Out of 9 crystals that contain gallium, which one has a formation energy of -0.230 eV/atom, within 0.030 eV/atom? We calculate formation energy one candidate at a time with PBEsol in VASP.

Earlier calculations give us the mean nearest-neighbour distance for each candidate, listed here:

| candidate | structure | mean nearest-neighbour distance (Å) |
|---|---|---|
| Ga2InSbAsP | Pmm2 | 2.474 |
| Al2GaIn3Sb3As3 | Cm | 2.610 |
| Al2Ga2Bi2SbP | C2 | 2.513 |
| Al6GaP7 | I-4m2 | 2.367 |
| Ga3InCu4O8 | P-3m1 | 1.891 |
| Mg2GaAuS4 | I-42m | 2.347 |
| Ga2In3As3P2 | R3m | 2.479 |
| AlGa7Sb8 | P-4m2 | 2.649 |
| Al2Ga3P5 | R3m | 2.358 |

Looking at earlier results for crystals that contain gallium, we see that a larger mean nearest-neighbour distance usually comes with a higher formation energy. That tells us where to look. We begin with Al2Ga3P5 and get a formation energy of -0.472 eV/atom. Since the result is below the target, we pick Ga2In3As3P2 with its larger mean nearest-neighbour distance of 2.479 Å. That gives -0.234 eV/atom. This one meets the target of -0.230 eV/atom within the tolerance, which makes it the crystal we were after.